This search looks for the pressure that gives GaB7N8 (Imm2) a density of 2.846 g/cm³, to within 0.006 g/cm³. Each run is a rev-vdW-DF2 calculation in VASP. Runs can be made at 0, 0.5, 1 and 1.5 GPa only.

The search starts at 0.5 GPa. This gives 2.777 g/cm³. The result so far was too low. Since pressure raises the density, the next run used 1.5 GPa. It gave 2.848 g/cm³.

This is close enough to the target. The search took two runs in all. Between the runs, an interpolation puts exactly 2.846 g/cm³ at about 1.472 GPa.